### Crystals of space group Fm-3m: selecting by maximum zone-centre phonon frequency without LO shift

Search among 10 crystals of space group Fm-3m for a maximum zone-centre phonon frequency without LO shift of 419 cm⁻¹, within 20 cm⁻¹. Each maximum zone-centre phonon frequency without LO shift is calculated separately, with PET-OMat-S in UPET 0.3.1. The table gives the mean atomic mass, known for all candidates.

```
candidate	mean atomic mass (u)
Ba2SbAsS6	66.37
Na2CuPbBr6	79.61
Rh7W	113.03
Hf2Ga6C	87.48
ZrNbF6	37.26
Ba2BiSbS6	79.78
CaMnF6	26.13
Cs2MnTlF6	63.91
Ir7W	191.17
ZrFePb2O6	65.75
```

In crystals of space group Fm-3m, the maximum zone-centre phonon frequency without LO shift is mostly lower where the mean atomic mass is higher. Earlier results show this, and we use it to choose.

1. The first candidate is Ba2SbAsS6. Its maximum zone-centre phonon frequency without LO shift comes out at 294 cm⁻¹.
2. The result is below the target. So the next pick is ZrNbF6, with a lower mean atomic mass of 37.26 u. It gives 555 cm⁻¹.
3. Draw a straight line through the last two results. The target falls at a mean atomic mass of roughly 52.43 u. Next: Cs2MnTlF6, with 63.91 u. It gives 412 cm⁻¹.

This crystal matches the target 419 cm⁻¹. The search stops after three runs.